# Finding the pressure that gives TaSiC2 (P6_3mc) a set mean nearest-neighbour distance

Using PBE in the unnamed code, we searched for the pressure giving a mean nearest-neighbour distance of 1.948 Å for TaSiC2 (P6_3mc), to within 0.002 Å. The available runs covered 0, 3, 6, 9 and 12 GPa and no other settings.

The first run, at 0 GPa, gave 1.968 Å.

The result so far was too high. It is known that pressure usually brings the atoms closer together, so 6 GPa was chosen next and gave 1.949 Å. The value was within the tolerance, which ended the search.